Using WC in GPAW 26.7.0, we calculate the band gap of 11 crystals that contain selenium one after the other until one reaches 0.7 eV within 0.1 eV. The geometries rest on r2SCAN, with which we relax each crystal before the calculations reported here. The following table lists the mean atomic mass of each candidate, which is known beforehand.

| candidate | structure | mean atomic mass (u) |
|---|---|---|
| CaCu2GeSe4 | I-42m | 69.46 |
| GeSn3Se4 | I4/mmm | 93.08 |
| Zn2CdSeS2 | P3m1 | 64.38 |
| TaSeN | P2_1/c | 91.31 |
| CuSeCN | P6_3mc | 42.13 |
| Pb3TeSe2 | P2/m | 151.19 |
| CdHgTeSe | I-4m2 | 129.89 |
| CuGeTeSe | P4/mmm | 85.69 |
| Ge2Sn2TeSe3 | P4/mmm | 93.40 |
| Cd2SeS | Pmc2_1 | 83.96 |
| LiInSe2 | Pna2_1 | 69.93 |

The choice of the next candidate follows a trend seen in earlier results for crystals that contain selenium: a higher mean atomic mass mostly comes with a smaller band gap.

The search starts with Zn2CdSeS2. Its band gap is 1.1 eV. Since the result exceeds the target, the next candidate has a higher mean atomic mass. We take Cd2SeS (83.96 u) and find 0.7 eV. The crystal therefore satisfies the condition, and the search stops here.